**Finding a crystal with a given density among crystals that contain selenium**

The aim of this search is to find which of 14 crystals that contain selenium has a density of 5.899 g/cm³, within 0.200 g/cm³. The density is calculated with PBE in VASP for one candidate at a time. For all candidates the mean atomic mass is available in advance, as shown below.

```
candidate  structure  mean atomic mass (u)
ZnSe        P4_12_12                 72.18
Al3Se2          R-3m                 47.78
BeSe3        P-42_1m                 61.48
ZrSe3          Im-3m                 82.03
WSe3            Pmmn                105.19
Ge3SbSe        P-6m2                 83.72
Zr2TeSe         R-3m                 97.25
SnSe5          P-62m                 85.59
As2Se         rutile                 76.27
ZnBe3Se       P6_3mc                 34.28
ZnCdSe2          R3m                 83.93
K6SiSe         Fm-3m                 42.71
PdPt2Se6       P-3m1                107.82
CdHg2Se3      P6_3mc                125.08
```

Earlier results suggest a useful rule for crystals that contain selenium: where the mean atomic mass is higher, the density is mostly higher as well. The search followed this rule in choosing candidates.

As a starting point, ZnBe3Se is calculated, giving a density of 2.640 g/cm³. The value falls short of the target, and the search therefore moves to a higher mean atomic mass. For ZrSe3, with a mean atomic mass of 82.03 u, the result is 6.084 g/cm³. This crystal therefore meets the target of 5.899 g/cm³, and no further candidates need to be examined.